# Screening crystals of space group Fm-3m that contain oxygen for a target value of lattice parameter a

The task is to find one of 14 crystals of space group Fm-3m that contain oxygen whose lattice parameter a is 8.2781 Å, within 0.0300 Å. The lattice parameter a is obtained from calculations with PBE in the unnamed plane-wave code, made for a single candidate at a time.

What is known in advance is the mean atomic mass of each candidate, set out below.

```
candidate,mean atomic mass (u)
Sr2ZrTiO6,41.03
La2CoSnO6,55.15
Ba2LaSbO6,63.13
LiOsPb2O6,70.76
CaLaTi2O6,37.07
LiOsSi2O6,34.93
LiOsSn2O6,53.06
Sr2MgIrO6,48.78
SrTa2PbO6,75.27
LiOsGe2O6,43.84
ZrNbPb2O6,69.45
Ba2NaOsO6,58.39
Sr2MgReO6,48.17
Ce2ZrZnO6,53.28
```

Previous calculations on crystals of space group Fm-3m that contain oxygen indicate that the lattice parameter a is mostly larger where the mean atomic mass is higher. This relation, limited to crystals of space group Fm-3m that contain oxygen, is used to choose the next candidate.

For the first candidate, LiOsGe2O6, the lattice parameter a is found to be 7.7069 Å. To raise the result, a crystal with a higher mean atomic mass is chosen, namely ZrNbPb2O6 at 69.45 u, and it yields 8.2725 Å. That agrees with 8.2781 Å within the tolerance, so this crystal is the one we were looking for.